### Target maximum zone-centre phonon frequency without LO shift among crystals of space group F-43m

This page records a search among 14 crystals of space group F-43m for a maximum zone-centre phonon frequency without LO shift of 250.1 cm⁻¹, with a tolerance of 30.0 cm⁻¹. Each candidate is calculated in turn with PBEsol in VASP 6.6.1.

Earlier calculations provide the mean nearest-neighbour distance for every candidate, shown here.

```
candidate   mean nearest-neighbour distance (Å)
LiMgAuSn                                   2.86
Mg4HfSiO8                                  1.87
TaNbW2                                     2.78
AlNiAg2                                    2.66
CsNaGeBr6                                  2.69
Li2InNi                                    2.65
NaBH4                                      1.44
SrMgAgN                                    2.89
CaHfSnPbO6                                 2.20
AlNiRhRu                                   2.54
SrZrHfPbO6                                 2.22
FeCoRuSi                                   2.47
LuYZnOs                                    2.93
Li2InRh                                    2.70
```

In earlier work on crystals of space group F-43m, the maximum zone-centre phonon frequency without LO shift has generally been lower where the mean nearest-neighbour distance is larger, so we pick candidates with that in mind.

Starting with FeCoRuSi, the result is 316.3 cm⁻¹. This is above the target, so we move to a crystal with a larger mean nearest-neighbour distance, namely AlNiRhRu (2.54 Å), which gives 333.4 cm⁻¹. The result for AlNiRhRu has moved away from the target, against the rule of thumb, so the mean nearest-neighbour distance is clearly not all that counts. The search continues. Since the value is too high, a crystal with a larger mean nearest-neighbour distance comes next. That is Li2InNi, at 2.65 Å, and it yields 414.3 cm⁻¹. With Li2InNi, the result moves further from the target rather than closer, so the mean nearest-neighbour distance alone cannot guide the search. We keep going. Since the value is too high, a crystal with a larger mean nearest-neighbour distance comes next. That is TaNbW2, at 2.78 Å, and it yields 237.1 cm⁻¹. The result meets the target of 250.1 cm⁻¹, so this is the crystal we wanted.